For BAs (zinc blende), I'm looking for the biaxial strain in the (001) plane that gives a density of 5.34 g/cm³ ± 0.02 g/cm³, using GFN1-xTB in tblite. The runs are limited to the following settings: -1.5, 0, +1.5 and +3 %.

Starting at 0 % gives 5.45 g/cm³. The value so far is too high. Since stretching a crystal usually lowers its density, the next run goes to +3 %, which gives 5.23 g/cm³. A linear estimate gives about +1.5 %. The closest available setting is +1.5 %, with 5.34 g/cm³. That meets the target of 5.34 g/cm³ within the tolerance. The search is finished.